**Finding the pressure at which AlBN2 (P3m1) reaches a target lattice parameter c**

The lattice parameter c of AlBN2 (P3m1) should come to 19.440 Å, within 0.080 Å. Calculations in Quantum ESPRESSO 7.5 with PBE+D3(BJ) show at which pressure this happens. Runs are possible only at 0, 1.5, 3 and 4.5 GPa.

A run at 0 GPa opens the search with 21.071 Å. The value so far is too high. Since pressure usually shortens the lattice parameters, the next run uses 1.5 GPa. It gives 20.328 Å. A straight line through the last two runs reaches the target near 3.3 GPa. The nearest available setting is 3 GPa, which gives 19.825 Å. The last two runs, joined by a straight line, point to about 4.1 GPa. The next run, at 4.5 GPa, the nearest available setting, gives 19.401 Å. This lies within the tolerance, so the search ends after four runs.

The following table gives every run, in the order it was made.

```
pressure (GPa)   c (Å)
0               21.071
1.5             20.328
3               19.825
4.5             19.401
```